## Tuning the phonon-limited hole mobility at 300 K in the strained plane of GaAlN2 (P-4m2) by varying the biaxial strain in the (001) plane

The aim was a phonon-limited hole mobility at 300 K in the strained plane of 75.6 cm²/(V s) for GaAlN2 (P-4m2), within 1.0 cm²/(V s), by varying the biaxial strain in the (001) plane. Calculations used PBEsol in Quantum ESPRESSO. The mobility also draws on other calculations: HSE06 bands from VASP, and GGA electron–phonon couplings from Quantum ESPRESSO. Only -1, -0.5, 0, +0.5 and +1 % are available as settings for the runs.

We started at −0.5 %. This gives 73.3 cm²/(V s). This is too low. To find the direction, we made a second run at +0.5 %, which gives 57.5 cm²/(V s). The step was in the wrong direction. A run at −1 %, on the other side, gives 78.2 cm²/(V s). No available setting reaches 75.6 cm²/(V s) within the tolerance. The two neighbouring settings −1 % and −0.5 % give results on either side of it. Of these, −0.5 % is closer, with 73.3 cm²/(V s). Linear interpolation places the target at about −0.73 %.